Here I determine, with PBE+D3(BJ) calculations in GPAW, the strain along [0001] under uniaxial stress at which PtSn2SeS5 (P3m1) has a transverse strain of -0.110 % within 0.010 %. Only the settings -1, -0.5, +0.5 and +1 % can be calculated here.

I start at +0.5 %, which gives -0.055 %.

Because a crystal that is stretched in one direction usually shrinks across it and the current value is too high, the next setting to try is +1 %. It gives -0.107 %.

It meets the target of -0.110 % within the tolerance, so I made no further runs.